The aim of this part of the work was to locate the pressure for which the shortest interatomic distance of CaSe (rock salt) equals 2.929 Å within a tolerance of 0.002 Å. The calculations were carried out with PBEsol in the unnamed plane-wave code. Since runs are possible only at -2, -1, 0, 0.3, 0.7, 1.5, 3, 5, 7.5 and 10 GPa, the answer is restricted to these values.

Starting at 0 GPa, we obtain 2.934 Å.

It is known that pressure usually brings the atoms closer together. As the current result was too high, this pointed to 3 GPa as the next setting, and the run there gave 2.884 Å.

From a linear estimate through the previous two runs, the target should lie at about 0.30 GPa. The closest setting that can be used is 0.3 GPa, and it gives 2.929 Å.

This is close enough to the target of 2.929 Å to fall within the tolerance, which ended the search.